To establish the pressure that gives ScTa2AlO8 (P2) a volume per atom of 11.014 Å³, within 0.040 Å³, a series of PET-OMat-S calculations is run in UPET. Calculations are available only at 0, 4, 8 and 12 GPa.

The first run, at 0 GPa, gives 11.137 Å³. Pressure lowers the volume per atom, as is known. As the value so far is too high, the search continues with 8 GPa, which produces 10.714 Å³. On a linear estimate from the last two points, the target would be met at about 2.3 GPa. A run at 4 GPa, the nearest setting available, gives 10.916 Å³. The target of 11.014 Å³ lies between the results for 0 GPa and 4 GPa, which are neighbouring settings, but neither result is within the tolerance. The closer of the two is 4 GPa, with 10.916 Å³. Linear interpolation between the two results reaches the target at about 2.2 GPa.